We look for a crystal with a bulk modulus of 124 GPa, allowing 7 GPa, among 13 crystals that contain zirconium. One candidate at a time is calculated with PET-OMat-S in UPET.

Values of the formation energy for all candidates, known from earlier calculations, are given here.

<table>
<tr><th>candidate</th><th>formation energy (eV/atom)</th></tr>
<tr><td>ZrTi3Nb2N6 (P3m1)</td><td>−1.48</td></tr>
<tr><td>ZrHfAlN3 (P3m1)</td><td>−1.52</td></tr>
<tr><td>ZrTiSi3Ge (C2)</td><td>−0.49</td></tr>
<tr><td>ZrTiSi (P-62m)</td><td>−0.77</td></tr>
<tr><td>Zr3HfN4 (Pm-3m)</td><td>−1.81</td></tr>
<tr><td>ZrHf4Ti2IrSi8 (Pm)</td><td>−0.71</td></tr>
<tr><td>ZrTi3CrN5 (Cm)</td><td>−1.47</td></tr>
<tr><td>ZrTaSi4 (F222)</td><td>−0.49</td></tr>
<tr><td>Zr2Ru3N5 (R-3m)</td><td>−0.47</td></tr>
<tr><td>ZrInCuBi (P4/nmm)</td><td>−0.11</td></tr>
<tr><td>Zr3Mo2N5 (R-3m)</td><td>−1.17</td></tr>
<tr><td>SrZrZn4Sb4 (P2/m)</td><td>−0.26</td></tr>
<tr><td>ZrTiNi8As4 (Cmmm)</td><td>−0.48</td></tr>
</table>

Within crystals that contain zirconium, the bulk modulus has mostly been lower where the formation energy is higher, according to earlier results. This rule, limited to crystals that contain zirconium, steers the choice of candidates.

1. The first calculation, for SrZrZn4Sb4, gives a bulk modulus of 50 GPa.
2. The result falls short, and the next choice is ZrTiSi, whose formation energy of −0.77 eV/atom is lower. It yields 128 GPa.

With this result the search is complete, and this is the crystal that was looked for.